Calculations with PBEsol in the unnamed code are used to locate the share of Cl replaced by Br at which the volume per atom of Cs6Cl4O (R-3c) reaches 39.257 Å³ to within 0.300 Å³. Runs are limited to 0, 25, 62.5, 75 and 100 %, and no intermediate settings are available.

The initial calculation at 100 % yields 41.441 Å³. At the extreme setting used first, the value was too high. Settings on one side are therefore the only ones left, and 75 % was tried next. It gave 40.542 Å³. From the last two runs, a linear estimate puts the target at roughly 39 %. The run at 25 %, the nearest available setting, gives 38.242 Å³. A straight line through the last two runs reaches the target at about 47 %. The nearest available setting is 62.5 %, which gives 39.927 Å³. The settings 25 % and 62.5 % are neighbours, and their results bracket the target of 39.257 Å³. Neither result is within the tolerance, so no setting satisfies the search. The best available is 62.5 %, which gives 39.927 Å³, while a linear estimate places the target at about 48 %.

All runs mentioned in this section appear in the table that follows, arranged in the order of their execution.

| share replaced (%) | volume per atom (Å³) |
|---|---|
| 100 | 41.441 |
| 75 | 40.542 |
| 25 | 38.242 |
| 62.5 | 39.927 |